Finding the biaxial strain in the (001) plane that gives CaLi4N2 (I4_1/amd) a wanted volume per atom

For CaLi4N2 (I4_1/amd), we look for the biaxial strain in the (001) plane that brings the volume per atom to 12.837 Å³, within 0.050 Å³. Each setting is calculated with PBEsol, using VASP 6.6.1. The available settings are -2.4, -1.2, 0, +1.2 and +2.4 %. Runs at other values are not possible.

At 0 % the result is 12.633 Å³. The value so far is too low. Since stretching a crystal usually gives it more volume, the next setting should lie on the side that corrects this, so the next run uses +2.4 %. It gives 13.100 Å³. A straight line through the last two runs reaches the target at about +1.0 %. The nearest available setting is +1.2 %, which gives 12.865 Å³. Since this lies within the tolerance, the setting is accepted and the search ends.

Below is the full list of runs, in the same order as they were made.

| strain (%) | volume per atom (Å³) |
|---|---|
| 0 | 12.633 |
| 2.4 | 13.100 |
| 1.2 | 12.865 |